The question is what pressure brings the minimum direct gap of Li2CuCl3 (P-3m1) to 3.0 eV, give or take 0.1 eV. It is settled by PBEsol calculations in GPAW. No setting other than 0, 3, 6 and 9 GPa can be run.

The first run, at 0 GPa, gives 2.4 eV. 6 GPa comes next and gives 3.0 eV. The opening run, made at the end of the range, came out too low, which left only one direction to search. This is close enough, and the search ends.